### Setting the Sommerfeld coefficient of HfWMoN3 (Imm2) by pressure

For HfWMoN3 (Imm2), which pressure gives a Sommerfeld coefficient of 1.371 mJ/(K²·mol of atoms) within 0.004 mJ/(K²·mol of atoms)? Calculations with PBEsol+DMFT in w2dynamics answer this. The input structures had already been relaxed using r2SCAN. DMFT describes the paramagnet at 600 K. The calculations cover 0, 2.5, 5 and 7.5 GPa. No other settings are available.

Start at 0 GPa. Result: 1.397 mJ/(K²·mol of atoms). Too high on the first run, which used an end setting. The remaining settings all lie on one side. Next: 5 GPa. Result: 1.339 mJ/(K²·mol of atoms). By a straight line through the last two results, the target lies at about 2.2 GPa. Closest setting: 2.5 GPa. It gives 1.369 mJ/(K²·mol of atoms). The result is close enough to 1.371 mJ/(K²·mol of atoms). The search ends here, after three runs.